Using VASP with HSE06, 12 films that contain gallium are screened one at a time for an ionisation energy of 5.33 eV, within 0.04 eV. Prior to the calculations, each structure was relaxed with PBEsol.

The table below lists the band gap of each candidate, taken from earlier calculations.

| candidate | crystal structure | film | band gap (eV) |
|---|---|---|---|
| GaIn4As4P(100) | I-4m2 | 8.4 Å | 1.61 |
| LiGaO2(001) | I4_1/amd | 6.4 Å | 2.99 |
| Al4GaAs5(100) | I-4 | 9.0 Å | 1.07 |
| Ga2HgSe2(010) | – | 9 Å, Se at the surface | 1.40 |
| Ga2InSb2P(010) | Imm2 | 4.3 Å | 0.92 |
| Ba9GaIn2N9(0001) | – | 8 Å, In at the surface | 1.42 |
| Al2GaAs3(100) | Imm2 | 6.0 Å | 0.85 |
| VGaC2(11-20) | P6_3mc | 5.0 Å | 1.01 |
| Al2Ga2InP5(100) | I-4m2 | 7.8 Å | 1.80 |
| GaInAsP(11-20) | R3m | 4.1 Å | 2.43 |
| AlGa2Sb3(100) | Imm2 | 8.7 Å | 1.26 |
| GaSb(110) | zinc blende | 13.0 Å | 1.08 |

For films that contain gallium, earlier results link a larger band gap to a higher ionisation energy in most cases. The choice of candidates follows that trend.

GaInAsP(11-20) was calculated first and gives 5.77 eV. The value is above target. A smaller band gap should help, so Al2Ga2InP5(100) (band gap 1.80 eV) was run next and gives 5.79 eV. Against expectation, Al2Ga2InP5(100) lands further from the target. Band gap alone does not decide the outcome, and the search goes on. Next, Ba9GaIn2N9(0001), picked for its smaller band gap of 1.42 eV because the last value was too high. It returns 3.51 eV. Linear estimate from the last two results: a band gap of about 1.72 eV. The closest candidate left is GaIn4As4P(100), at 1.61 eV, which yields 5.32 eV. The crystal meets the requirement, so no further candidates are checked. Total: four runs.